We sought the pressure at which the volume per atom of AlRu (CsCl type) reaches 12.55 Å³, within 0.03 Å³, using PBEsol calculations in Quantum ESPRESSO. Calculations are available only at 0, 3, 6 and 12 GPa.

The first run, at 3 GPa, gave 13.00 Å³.

So far the result is too high. It is known that pressure lowers the volume per atom. The search therefore moves to 6 GPa. There the value is 12.84 Å³.

A straight line through the last two runs reaches the target at about 11.4 GPa. The nearest available setting is 12 GPa, which gave 12.54 Å³.

This meets the tolerance. In total, the search required three runs.